Target: a volume per atom of 13.347 Å³ for WSi2 (I4/mmm), within 0.010 Å³, reached by adjusting the biaxial strain in the (100) plane. Method: PBEsol, in Quantum ESPRESSO 7.5. We can perform runs at -1.5, -1, -0.5 and 0 %, but at no other settings.

At −1.5 %, the starting point, the calculation gives 13.057 Å³. Because stretching a crystal usually gives it more volume, a result that is too low tells us which side to search next. The protocol takes −0.5 % and obtains 13.253 Å³.

Assuming a straight-line dependence through the last two runs, the target would be met at about −0.02 %. At 0 %, the nearest available setting, the result is 13.351 Å³. With 13.351 Å³, the run at 0 % meets the target. The answer is therefore 0 %, found after three runs.